Determination of the share of Al replaced by In that sets the maximum zone-centre vibration frequency of AlN (zinc blende)

To find the share of Al replaced by In giving AlN (zinc blende) a maximum zone-centre vibration frequency of 723 cm⁻¹ (tolerance 5 cm⁻¹), a series of r2SCAN+D4 calculations was run in the unnamed code. Permitted settings for the runs: 0, 25, 50 and 75 %.

A first calculation at 50 % yields 668 cm⁻¹. The value is too low, and the direction of change is not yet known, so a second run is made at 75 %, giving 653 cm⁻¹. Reversing the direction, a run at 25 % gives 708 cm⁻¹. The linear estimate is 11 %. The next run is therefore at 0 %, and it gives 734 cm⁻¹. The target of 723 cm⁻¹ falls between the results for 0 % and 25 %, which are neighbouring settings, but neither result is within the tolerance. No available setting meets the target. The nearest result is 734 cm⁻¹, from 0 %. A straight line between the two results gives 723 cm⁻¹ at about 11 %.